At what biaxial strain in the (10-10) plane does the minimum direct gap of Mg5ZnO6 (P31m) come to 4.708 eV, within 0.008 eV? To answer this, we ran calculations with HSE06@PBE in GPAW 26.7.0 at a sequence of settings. The geometries entering these calculations come from an earlier relaxation with r2SCAN. Our runs are restricted to 0, +1, +2 and +3 %, which means any answer must come from among these points.

The search opened with a run at +2 %, which gave 4.665 eV.

That was lower than wanted, but one run could not show which way to go, so we probed at +1 % as well and found 4.702 eV. The result matches the target of 4.708 eV within the tolerance, and with two runs made the search was finished.